The aim is to determine the pressure at which the lattice parameter a of Ge3N4 (P31c) reaches 8.1107 Å to within 0.0100 Å. The question is addressed through calculations with PBEsol in the unnamed code. Runs were possible at 0, 4, 8 and 16 GPa only, and the discussion below is confined to these settings.

A first run is made at 0 GPa, yielding 8.2301 Å. At 4 GPa, the calculation gives 8.1688 Å. This setting was selected because the preceding value was too high and because pressure usually shortens the lattice parameters. Linear estimation from the two latest runs suggests a setting of about 7.8 GPa. The nearest available choice, 8 GPa, is calculated next and yields 8.1116 Å. The target is reached at 8 GPa, with a value of 8.1116 Å, after three runs.